The aim is to find the biaxial strain in the (001) plane at which ZnIn2Se4 (I-4) has an in-plane stress of 0.8 GPa, to within 0.1 GPa. Calculations were performed with PBE using the unnamed plane-wave code. Calculations are available only at the following settings: -2, -1, +1 and +2 %.

At −2 %, the initial calculation yields −1.0 GPa. As more stretching needs more tensile stress, and the value obtained so far was too low, the search continued with −1 %. The result was −0.5 GPa. From the last two points, a linear estimate puts the target at roughly +1.6 %. The nearest setting is +2 %, where the result is 0.8 GPa. With this result the target of 0.8 GPa is met within the tolerance, and the search ends.